At what pressure does the lattice parameter c of SiGeSn2 (P3m1) reach 6.951 Å within 0.006 Å? Runs with GFN1-xTB in tblite settle this. Calculations are available only at 0, 1.5, 3 and 4.5 GPa, so the answer must be chosen from these settings.

A first calculation at 0 GPa yields 7.034 Å.

Because pressure usually shortens the lattice parameters, a value that is too high calls for a move to 1.5 GPa. That setting gives 6.991 Å.

The last two points, joined by a straight line, meet the target at roughly 2.9 GPa. The closest available setting is 3 GPa, with a result of 6.952 Å.

This meets the target of 6.951 Å within the tolerance, and no further runs are needed.